The transverse speed of sound of crystals that contain boron: finding a match to a target

The task: find which of 13 crystals that contain boron reaches a transverse speed of sound of 2.298 km/s, within 0.100 km/s, calculating one candidate at a time with MACE-MPA-0 in MACE 0.3.16. Earlier calculations give the volume per atom of each candidate:

\begin{tabular}{lrr}
\hline
candidate & structure & volume per atom (Å³) \\
\hline
MnFeB2 & Pmc2\_1 & 7.86 \\
GaBPN & P3m1 & 12.17 \\
InBP2 & P-4m2 & 17.99 \\
CsMn2B2 & I4/mmm & 19.17 \\
GeB4 & R-3m & 9.57 \\
ReMoB2 & I-4m2 & 10.21 \\
TaW2B6 & R-3m & 8.89 \\
InBAsP & Pm & 19.47 \\
FeNiB & Ima2 & 8.92 \\
Hf5B4C & R-3m & 13.97 \\
Hf4Cr2BN & P-3m1 & 15.84 \\
B6PN5 & Cm & 6.94 \\
TiTaB2 & P4/mmm & 11.84 \\
\hline
\end{tabular}

Among crystals that contain boron, a larger volume per atom mostly goes with lower values of transverse speed of sound, according to earlier results. The search uses this.

The search starts with ReMoB2: 3.629 km/s. This is above the target. A candidate with a larger volume per atom should help, and Hf5B4C has one, at 13.97 Å³. Its result is 2.955 km/s. A straight line through the last two results puts the target at a volume per atom of about 17.64 Å³. Of the crystals left, InBP2 comes nearest (17.99 Å³), and it gives 2.291 km/s. Being close enough to 2.298 km/s, this crystal ends the search.